# Screening crystals of two elements for a chosen elastic constant C11

To find the crystal among 9 crystals of two elements whose elastic constant C11 is 48.6 GPa, within 7.0 GPa, the candidates were calculated one by one with the chgnet package at the CHGNet 0.3.0 level. Earlier calculations provide the volume per atom of all the candidates, and these values are collected in the following table.

| candidate | structure | volume per atom (Å³) |
|---|---|---|
| YP | rock salt | 22.870 |
| LaP | rock salt | 27.145 |
| GaNi3 | Cu3Au type | 11.411 |
| Ni3Ge | Cu3Au type | 11.360 |
| WSi2 | P6_422 | 13.610 |
| SiGe | rock salt | 17.503 |
| MgO | rock salt | 9.642 |
| Mg2Pb | antifluorite | 27.904 |
| TaN | WC type | 10.915 |

Previous results for crystals of two elements reveal a tendency for a larger volume per atom to accompany a lower elastic constant C11, and the candidates were chosen with this in mind.

1. The first candidate is YP, whose elastic constant C11 comes out as 148.2 GPa.
2. The value is above the target, so the search moves to a candidate with a larger volume per atom. This is Mg2Pb, whose volume per atom is 27.904 Å³, and it gives 32.1 GPa.
3. According to a straight line through the last two results, a volume per atom of about 27.189 Å³ should meet the target. The closest of the remaining crystals is LaP, with 27.145 Å³, which gives 113.5 GPa.

This brings the search to an end without a result. The computed values and the rule behind the search point to a volume per atom from 27.145 Å³ to 27.904 Å³ for the crystal we want, and the list of untried candidates contains nothing in that window. The closest we came was Mg2Pb, at 32.1 GPa.